Calculations with r2SCAN in VASP 6.6.1 are used to find the biaxial strain in the (0001) plane at which SiSn (wurtzite) has a volume per atom of 28.3 Å³, within 0.1 Å³. Runs are possible only at the following settings: 0, +1, +2 and +3 %.

The search is started at 0 %, where 27.2 Å³ is obtained. Because stretching a crystal usually gives it more volume, and the value so far is too low, the search was moved to +2 %. A value of 28.1 Å³ was found. Since the target was approached but not reached, the next run is made further on, at +3 %, giving 28.6 Å³. Neither +2 % nor +3 % gives a result within the tolerance, although the target of 28.3 Å³ lies between them and no setting exists between the two. The best of them is +2 %, at 28.1 Å³. A straight line between their results meets 28.3 Å³ at about +2.4 %.